The pressure is varied for Au2Bi (cubic Laves). The aim is an elastic constant C12 of 113 GPa, with a tolerance of 2 GPa. VASP computes each run with PBEsol. The available settings are 0, 2, 4 and 6 GPa. No others can be used.

At 0 GPa, the first run yields 108 GPa. An extreme setting was tried first. The value there is too low. Only one direction is left open. Setting 2 GPa is run next. It yields 117 GPa. The search ends without a match. Neighbouring settings 0 GPa and 2 GPa bracket the target 113 GPa. Both results lie outside the tolerance. Setting 2 GPa comes closest, with 117 GPa. Interpolating between the two gives about 1.1 GPa.